# Looking for the right Young's modulus among crystals of space group P1 that contain carbon

Using PET-OMat-S in UPET, we look for a crystal with a Young's modulus of 475.0 GPa, within 7.0 GPa, among 9 crystals of space group P1 that contain carbon. The candidates are calculated one by one.

We start from the mean nearest-neighbour distance of each candidate, which earlier calculations provide. The values are collected below.

| candidate | mean nearest-neighbour distance (Å) |
|---|---|
| Si6GeSn2C3 | 1.950 |
| Si6PbC | 2.183 |
| Si3Ge2Sn2PbC4 | 2.071 |
| Si3Ge2SnPb2C4 | 2.077 |
| SiSnC8 | 1.645 |
| Si3GeSnC | 2.062 |
| Si10GeSn8C | 2.375 |
| Si10GeSnC8 | 1.867 |
| Si6Ge3Sn2C | 2.242 |

Among crystals of space group P1 that contain carbon, earlier results show the Young's modulus mostly falling as the mean nearest-neighbour distance rises: a larger mean nearest-neighbour distance usually means a lower Young's modulus. This guides the search. The first candidate is Si10GeSnC8, and its Young's modulus comes out as 263.4 GPa. That is too low, so the next candidate should have a smaller mean nearest-neighbour distance: SiSnC8, with 1.645 Å. It gives 474.1 GPa. This is within the tolerance, so this crystal is the one we were looking for.